Finding the strain along [010] under uniaxial stress at which W4Te3Se5 (Cm) reaches a target minimum direct gap

The question here is the strain along [010] under uniaxial stress at which the minimum direct gap of W4Te3Se5 (Cm) comes to 1.036 eV, within 0.008 eV. It is answered by calculations with r2SCAN+D3(BJ) in VASP. Calculations can be done at 0, +1.2, +2.4 and +3.6 % and at no other setting.

The first value, obtained at 0 %, is 1.189 eV.

A value that is too high at the outermost setting leaves a single direction open. The search therefore continues with +2.4 % and obtains 1.094 eV.

A straight line through the last two runs reaches the target at about +3.9 %. The nearest setting available is +3.6 %, which gives 1.036 eV.

With this value the target of 1.036 eV is met, and no further run is needed.